The question considered here is at which strain along [0001] under uniaxial stress the transverse strain of BiSbTe2Se (R3m) reaches 0.4 %, to within 0.1 %. It is answered by calculations with PBE+D3(BJ) in GPAW 26.7.0. The available settings are restricted to -2.4, -1.2, +1.2 and +2.4 %, and no intermediate values can be computed.

The search begins at +2.4 %, where the value obtained is -0.6 %.

At this stage the result is too low. It is known that a crystal that is stretched in one direction usually shrinks across it, and the search therefore moves to -1.2 %, where the value is 0.3 %. The result is thus close enough to the target, and the search is complete after two runs.